Which of 12 crystals of space group Cmc2_1 has a formation energy of -1.46 eV/atom, within 0.08 eV/atom? We calculate the formation energy with PBEsol in Quantum ESPRESSO 7.5, one candidate at a time. We already have the mean atomic mass for all the candidates, as listed here.

```
candidate  mean atomic mass (u)
Na2SiO3                    20.3
B2SbN3                     30.9
NbAlO4                     30.6
K2SiO3                     25.7
WMo2N3                     69.6
SiSn2C3                    50.3
Zn3Se2S                    64.4
Li2SiO3                    15.0
Cs2S3                      72.4
GeSb2O5                    49.5
NbSbO5                     42.1
MgZn3O4                    35.6
```

Earlier results for crystals of space group Cmc2_1 show that those with a higher mean atomic mass mostly have a higher formation energy. We can use this to guide our choice.

To begin, we take K2SiO3, which gives -2.38 eV/atom. We are below the target, so we go to NbSbO5, whose mean atomic mass of 42.1 u is higher. This gives -1.94 eV/atom. From a linear estimate through the last two points, the target lay near a mean atomic mass of 60.0 u. The nearest candidate left was Zn3Se2S, with 64.4 u. Its result was -0.71 eV/atom. If the mean atomic mass and the result were linked by a straight line, the target would sit at about 50.8 u. We choose SiSn2C3, whose mean atomic mass of 50.3 u is closest, and get 0.43 eV/atom. The result for SiSn2C3 moved away from the target, against the rule of thumb. So the mean atomic mass is not all that counts, and we go on with the search. To bring the value down toward the target, we try GeSb2O5, with a lower mean atomic mass of 49.5 u. The result is -1.43 eV/atom. This is within the tolerance of the target, so this crystal is the one we were looking for.